Here we search for the biaxial strain in the (0001) plane that brings the band gap of W2TeSe3 (P3m1) to 0.983 eV, to within 0.004 eV. Each trial is a calculation with r2SCAN in VASP 6.6.1. The structures used here were not relaxed with the same method but had been relaxed beforehand with rev-vdW-DF2. Only -0.5, 0, +0.5 and +1 % are available as settings for the runs, and any answer must be chosen from among them.

A first run at +0.5 % gives us 0.926 eV. That lies below the target, and one run alone cannot tell us the direction. A second run at +1 % gives 0.828 eV. A straight line through the last two runs reaches the target at about +0.21 %. The nearest setting available is 0 %, and it gives 0.970 eV. That step helped, though not enough. Going further, to -0.5 %, we get 0.990 eV. The target 0.983 eV lies between the results for -0.5 % and 0 %, which are neighbouring settings, yet neither result falls within the tolerance. The closer of the two is -0.5 %, with 0.990 eV. A straight line between the two results would reach the target at about -0.33 %.